I ask at which thickness of a film with (010) faces the surface energy of WSiGe (Pmmn) reaches 1.792 J/m², within 0.005 J/m², and answer this with PBE calculations in VASP. For this question I was limited to 4, 8.1, 12.1 and 16.1 Å.

I start at 8.1 Å and obtain 1.828 J/m². Since the result is too high and one run does not indicate the direction, I add a run at 16.1 Å, which gives 1.901 J/m². The last step went in the wrong direction, so I turn to 4 Å, on the other side. This gives 1.794 J/m². This is close enough to 1.792 J/m² to meet the tolerance, and I stopped there.